# Selecting from crystals of space group Pm by Debye temperature

Calculations with PET-OMat-S in UPET 0.3.1, done for one candidate at a time, are used to find which of 12 crystals of space group Pm has a Debye temperature of 388.7 K, within 10.0 K.

From earlier calculations, the mean nearest-neighbour distance of every candidate is already known, as listed below.

| candidate | mean nearest-neighbour distance (Å) |
|---|---|
| Ga4TeSeS2 | 2.41 |
| MgCu3O4 | 1.95 |
| Zn3Ni3Ge2 | 2.55 |
| CoNi4Pt3Si8 | 2.33 |
| Fe2Ni3Pd3 | 2.54 |
| Ni6PtIrSi8 | 2.32 |
| AlGa2BP2N2 | 1.87 |
| PdIr3Si3Ge | 2.44 |
| ScNbNi2 | 2.62 |
| TaNbN2 | 2.09 |
| PdPt2IrSi4 | 2.42 |
| Zn2Cd2Te2SeS | 2.57 |

For crystals of space group Pm, earlier results point to a trend: a larger mean nearest-neighbour distance mostly comes with a lower Debye temperature. The choice of candidates follows it.

The first candidate is Zn3Ni3Ge2, with a Debye temperature of 281.8 K. Since the result is too low, the next candidate has a smaller mean nearest-neighbour distance. CoNi4Pt3Si8, with 2.33 Å, gives 390.4 K. That is close enough to 388.7 K, so the search stops after two runs.